### Matching a wanted effective hole mass within crystals that contain scandium

The task is to find, among 13 crystals that contain scandium, one with an effective hole mass of 0.70 mₑ (within 0.05 mₑ). Candidates are calculated one by one using r2SCAN in VASP. We have the minimum direct gap for all candidates from earlier calculations. They are listed here.

```
candidate     structure  minimum direct gap (eV)
YSc5N6           P4/mmm                    0.319
Sc2ZnGeO6         P-6m2                    0.542
YSc2GaN4         I4/mmm                    0.912
Sc5Al3N8           R-3m                    1.956
Sc2AlInO6         P-6m2                    3.259
ScAlIn2N4          P2/m                    1.920
ScPdSb     half-Heusler                    1.256
ScB4N5              R3m                    2.446
ScNiAs     half-Heusler                    1.348
ScAl2GaN4          P3m1                    3.388
ScZn2PN4            I-4                    3.562
YSc4AlN6           P2/m                    0.561
ScAlIn2O6            R3                    3.226
```

For crystals that contain scandium, the minimum direct gap and the effective hole mass have mostly risen together in earlier results. So we pick candidates with that in mind.

1. For ScAlIn2O6, the first candidate, the calculation gives 1.60 mₑ.
2. That is too high, so next is a crystal with a smaller minimum direct gap. This is YSc2GaN4, at 0.912 eV, and it gives 0.42 mₑ.
3. Drawing a straight line through the last two results, the target should lie near a minimum direct gap of 1.461 eV. The closest remaining candidate is ScNiAs (1.348 eV), which gave 0.27 mₑ.
4. With ScNiAs the result moved further from the target, so the minimum direct gap is only a rough guide. We continue. Since the result is too low, we turn to ScB4N5, which has a larger minimum direct gap (2.446 eV). It gives 0.71 mₑ.

This is the one. No further candidates are needed.